Which of 10 crystals that contain antimony has a mean nearest-neighbour distance of 3.097 Å, to within 0.030 Å? To answer this, the mean nearest-neighbour distance is calculated candidate by candidate with PBE, using VASP. To guide the search, we use the mean atomic mass, which is known for each candidate and is shown below.

| candidate | structure | mean atomic mass (u) |
|---|---|---|
| Ba3Cd2Sb4 | C2/m | 125 |
| AlGaSbP | Cm | 62 |
| YSbTe4 | P-6m2 | 120 |
| Al2In2Sb2PN | P3m1 | 72 |
| Cu6SnSb | Pmm2 | 78 |
| Al2Ga4Sb2AsP3 | Cm | 62 |
| Sn3SbAs2 | Immm | 105 |
| Al4GaSb5 | R3m | 79 |
| HgSbS2Cl | Pnma | 84 |
| Al3InSb2P2 | Pmm2 | 63 |

Among crystals that contain antimony, a higher mean atomic mass has in earlier results mostly gone together with a larger mean nearest-neighbour distance. The search uses this to decide which candidate to try.

For Ba3Cd2Sb4, with which the search opens, the result is 3.138 Å. This is too high, so the next candidate should have a lower mean atomic mass. We choose YSbTe4, whose mean atomic mass is 120 u, and obtain 3.095 Å. That agrees with the target of 3.097 Å closely enough, so this is the crystal in question, and the search stops.